Which of the crystals of four elements came closest to the wanted maximum zone-centre phonon frequency without LO shift

Which of 11 crystals of four elements had a maximum zone-centre phonon frequency without LO shift of 891 cm⁻¹, within 30 cm⁻¹? To find out, we calculated the maximum zone-centre phonon frequency without LO shift of one candidate at a time, using SevenNet-l3i5 in SevenNet 0.13.0.

The mean atomic mass of each candidate was known beforehand and is listed below.

\begin{tabular}{lr}
\hline
candidate & mean atomic mass (u) \\
\hline
Sr2ZrSnO6 (Pmm2) & 48.1 \\
Hf2TaC2N (P-3m1) & 96.0 \\
KLiTa2O6 (R32) & 50.4 \\
HfTi2Pb3O9 (P4mm) & 69.3 \\
Al6CoCu4Ir (P2/m) & 55.6 \\
SrCuBiSe3 (Cmcm) & 99.5 \\
CoNi2IrSi8 (P2/m) & 49.4 \\
GaHgSbSe (R3m) & 117.8 \\
BaSrTi2O6 (Amm2) & 41.7 \\
In4SbAs2P (R3m) & 95.2 \\
CaSn2PbO6 (Fm-3m) & 58.1 \\
\hline
\end{tabular}

We used a trend seen in earlier results for crystals of four elements: those with a higher mean atomic mass mostly had a lower maximum zone-centre phonon frequency without LO shift. This guided which candidate we picked.

We began with Hf2TaC2N and obtained a maximum zone-centre phonon frequency without LO shift of 605 cm⁻¹. Since the value was too low, the next candidate needed a lower mean atomic mass. We took HfTi2Pb3O9 (69.3 u), which gave 871 cm⁻¹. This was the crystal we had been looking for, so the search stopped here.